The goal is the shear strain between [1-100] and [0001] that brings the band gap of ZnS (wurtzite) to 2.011 eV, with a tolerance of 0.006 eV. The runs use vdW-DF3-opt2 in Quantum ESPRESSO. Our setup supports runs at 0, +2.25, +4.5 and +6.75 % only.

The first run, at +6.75 %, gives 1.896 eV.

Because the first run already sits at an extreme setting and its value is too low, the search can only move in one direction. The next run takes +2.25 % and yields 1.990 eV.

Continuing in the same direction, we run at 0 %, which returns 2.010 eV.

This lies within the tolerance of the target, so the search ends here.

All runs described above appear in the table below, in the order in which they ran.

```
strain (%)	band gap (eV)
6.75	1.896
2.25	1.990
0	2.010
```